The task was to find the biaxial strain in the (11-20) plane at which the density of Ta2W3CN4 (P-6m2) reached 15.781 g/cm³, within 0.040 g/cm³. This was answered with calculations using r2SCAN in VASP. Runs could be carried out only at -2, -1, 0, +1 and +2 %.

Starting at 0 %, the calculation returned 15.354 g/cm³. Because stretching a crystal usually lowers its density, a value that was too low pointed towards -2 %. The run at -2 % gave 15.762 g/cm³. With this result inside the tolerance, the search was complete after two runs.